We determine the strain along [100] under uniaxial stress at which the mean nearest-neighbour distance of Li2ScTa (Pmm2) reaches 2.6972 Å, within 0.0010 Å, using LDA calculations in VASP 6.6.1. Calculations are available only at -0.75, 0, +0.75 and +1.5 %.

The calculation at 0 %, the starting point, gives 2.7047 Å. It is known that stretching a crystal usually moves its atoms apart. As the result was too high, the search moved to −0.75 % and obtained 2.6968 Å. The result meets the target of 2.6972 Å within the tolerance, ending the search after two runs.